Goal: an ionisation energy of 4.984 eV, within 0.050 eV. Candidates: 9 films with (10-10) faces. Method: PBEsol in GPAW with local orbitals, one candidate per run.

We already know the band gap of every candidate from earlier calculations. Here they are.

\begin{tabular}{lrrr}
\hline
candidate & crystal structure & film & band gap (eV) \\
\hline
SiC(10-10) & P6\_3mc & 5.3 Å, H-capped & 3.2 \\
PtTe2(10-10) & CdI2 type & 3.5 Å & 0.4 \\
CdSe(10-10) & wurtzite & 11.2 Å & 1.2 \\
ZnO(10-10) & wurtzite & 5.6 Å & 1.3 \\
Pb6SeS5(10-10) & P-3m1 & 7.3 Å & 0.9 \\
HgSe(10-10) & wurtzite & 3.8 Å & 1.0 \\
BaCl2(10-10) & P-62m & 6.9 Å & 5.2 \\
Sn3Te2Se(10-10) & P-3m1 & 7.6 Å & 0.4 \\
AgCl(10-10) & wurtzite & 3.6 Å & 1.9 \\
\hline
\end{tabular}

Earlier results for films with (10-10) faces give a useful rule. A larger band gap mostly comes with a higher ionisation energy. So the band gap guides the choice.

1. The first candidate is PtTe2(10-10). Its ionisation energy comes out at 4.673 eV.
2. Below the target. Next candidate: HgSe(10-10), with a larger band gap of 1.0 eV. Result: 5.197 eV.
3. A straight line through the last two results reaches the target at a band gap near 0.8 eV. The closest candidate still left is Pb6SeS5(10-10) (0.9 eV), which gives 4.972 eV.

The target of 4.984 eV is met by Pb6SeS5(10-10), with 4.972 eV.